Which of 11 crystals that contain rhodium has a density of states near the Fermi level of 0.25 states/eV per atom, within 0.02 states/eV per atom? The density of states near the Fermi level is calculated for one candidate at a time, with r2SCAN in GPAW 26.7.0.

Known values of the mean atomic mass for all candidates:

```
candidate   structure  mean atomic mass (u)
Li2InRh         F-43m                  57.9
RhRu7           P-6m2                 101.3
Al6Cu2Rh         C2/m                  43.5
TiAlRh2        P4/mmm                  70.2
Cu2Rh           P-3m1                  76.7
NbCoAgRh         Pmmm                  90.7
FeRh        CsCl type                  79.4
Al3Rh      Cu3Au type                  46.0
NbAlRhRu         P4mm                  81.0
Rh2IrSn        I4/mmm                 129.2
VRh2Sn         I4/mmm                  93.9
```

We choose by mean atomic mass. For crystals that contain rhodium, a higher mean atomic mass has mostly gone with a higher density of states near the Fermi level. Start with VRh2Sn. The result is 0.68 states/eV per atom. The value is too high. A lower mean atomic mass should help, so we try Al3Rh (46.0 u). It gives 0.28 states/eV per atom. Above the target. The next candidate, Al6Cu2Rh, has a lower mean atomic mass of 43.5 u. It gives 0.26 states/eV per atom. So this is the crystal we wanted. It meets 0.25 states/eV per atom.